We sought, among 11 crystals of space group P3m1, one with a maximum zone-centre phonon frequency without LO shift of 716 cm⁻¹, within 20 cm⁻¹. The maximum zone-centre phonon frequency without LO shift was calculated for one candidate at a time, using SevenNet-l3i5 in SevenNet 0.13.0. As a starting point, the following table gives the volume per atom of each candidate from earlier calculations.

| candidate | volume per atom (Å³) |
|---|---|
| MnCd4S5 | 25.414 |
| ZnCd2CuO4 | 14.443 |
| AlGa3In2N6 | 12.963 |
| Nb3Al2W3C4 | 13.166 |
| Si3GeSn2 | 25.410 |
| Al3CuIr | 15.445 |
| CoCuAgIr | 13.962 |
| Ta2WMoP4 | 15.332 |
| In2AuSn | 26.010 |
| VSi2C3 | 10.801 |
| VRuCN | 9.729 |

In earlier results for crystals of space group P3m1, those with a larger volume per atom were mostly found to have a lower maximum zone-centre phonon frequency without LO shift, and the candidates were selected accordingly.

For Si3GeSn2, the first candidate, the calculated maximum zone-centre phonon frequency without LO shift is 412 cm⁻¹. Being too low, the value calls for a smaller volume per atom. For Al3CuIr, with 15.445 Å³, the result is 349 cm⁻¹. Contrary to expectation, Al3CuIr brought the result further away. Other factors besides the volume per atom play a role, and the search goes on. Next, VRuCN was chosen for its smaller volume per atom of 9.729 Å³, since the previous value was too low. It yields 726 cm⁻¹. Since its value matches the target of 716 cm⁻¹ within the tolerance, this crystal is the one that was looked for.